Our goal here is a density of 3.556 g/cm³ for MgAlInO4 (R3m), within 0.070 g/cm³. We vary the share of In replaced by Sc and calculate each setting with r2SCAN in VASP 6.6.1. The settings we can actually compute are 0, 33.3, 66.7 and 100 %, and that is the full list.

We begin with 33.3 %, which gives 4.449 g/cm³.

That is too high, and one run doesn't tell us which way to go, so we try 100 % next, which gives 3.531 g/cm³.

We now hit 3.556 g/cm³ within the tolerance, which finishes the search after two runs.